### Searching crystals of three elements for a target elastic constant C11

Among 9 crystals of three elements, we look for an elastic constant C11 of 142.18 GPa within 10.00 GPa, computing each candidate with PET-OMat-S in UPET. The table below lists the mean nearest-neighbour distance of each candidate from earlier calculations.

| candidate | mean nearest-neighbour distance (Å) |
|---|---|
| SmAuO3 (cubic perovskite) | 2.23 |
| Al5As3P2 (R3m) | 2.43 |
| ErNbC2 (R-3m) | 2.32 |
| Be4SeS3 (P-43m) | 2.14 |
| Li8TaO6 (R-3) | 1.94 |
| GaCu2Ag (F-43m) | 2.64 |
| Ta3VC2 (P3m1) | 2.15 |
| HfFe2O4 (spinel) | 2.03 |
| SnPb4Se5 (I4/mmm) | 3.07 |

Among crystals of three elements, a larger mean nearest-neighbour distance has mostly gone together with a lower elastic constant C11 in earlier results, and the search makes use of this. Candidate one is Ta3VC2, which yields 419.60 GPa. Too high. Next comes SnPb4Se5, with a larger mean nearest-neighbour distance of 3.07 Å. We obtain 71.67 GPa. This is too low, so we take a crystal with a smaller mean nearest-neighbour distance next: GaCu2Ag, whose mean nearest-neighbour distance is 2.64 Å. It gives 105.39 GPa. Too low. Next comes Al5As3P2, with a smaller mean nearest-neighbour distance of 2.43 Å. We obtain 136.83 GPa. The result lies within the tolerance. We take this crystal as the answer and end the search.